The search covers 12 crystals of space group P3m1. The goal is a volume per atom within 0.400 Å³ of 17.676 Å³, computed with LDA in VASP 6.6.1 for one candidate after another.

Known values of mean atomic mass for all candidates:

| candidate | mean atomic mass (u) |
|---|---|
| GaIn2Sb3 | 111 |
| LuCoTeSe | 110 |
| ZnCdSe2 | 84 |
| ReWMoO9 | 51 |
| W3MoSeS7 | 79 |
| Hf3Mo3C2N4 | 75 |
| SiPbC2 | 65 |
| AlInAsP | 62 |
| ZrMoTeS3 | 68 |
| GaAuSe2 | 106 |
| La3GdO6 | 67 |
| Hf2Se3S | 104 |

Earlier calculations on crystals of space group P3m1 show mean atomic masses and volumes per atom rising mostly together: a higher mean atomic mass tends to come with a larger volume per atom. The search relies on this. ReWMoO9 is calculated first and gives 13.391 Å³. The value is too low. Moving to a higher mean atomic mass, we take La3GdO6, whose mean atomic mass is 67 u, and obtain 15.037 Å³. The last result is below the target, so W3MoSeS7 follows, whose mean atomic mass of 79 u is higher. It yields 17.458 Å³. This crystal is the match, and the search concludes.